### Formation energy screening across crystals that contain tantalum

Question: which of 12 crystals that contain tantalum has a formation energy of −0.61 eV/atom, within 0.04 eV/atom? Formation energy was calculated one candidate at a time with TM in VASP. Earlier calculations give the following mean nearest-neighbour distances for the candidates:

```
candidate         mean nearest-neighbour distance (Å)
TaMoN2 (Pmma)                                  2.1836
TiTaSi (P4/nmm)                                2.5970
TaNbIn2O8 (P2)                                 1.9624
Ta6Si2Ge (P-62m)                               2.6225
TaAu (P4/nmm)                                  2.8188
Ta4Al3 (P6/mmm)                                2.6343
Ta3MoC4 (Pm-3m)                                2.2139
Ta2WMoC4 (Pmm2)                                2.2159
TaNbN2 (Pmma)                                  2.2041
Ta3C2 (R-3m)                                   2.1831
TiTa3C4 (Pm-3m)                                2.2110
TaNb2N3 (R32)                                  2.2231
```

The choice is guided by earlier results for crystals that contain tantalum, where a larger mean nearest-neighbour distance mostly came with a higher formation energy. Starting with TaNb2N3, the formation energy comes out as −1.28 eV/atom. Since the value is too low, a larger mean nearest-neighbour distance is needed. TiTaSi, with 2.5970 Å, gives −0.59 eV/atom. This crystal meets the target within the tolerance. Total: two runs.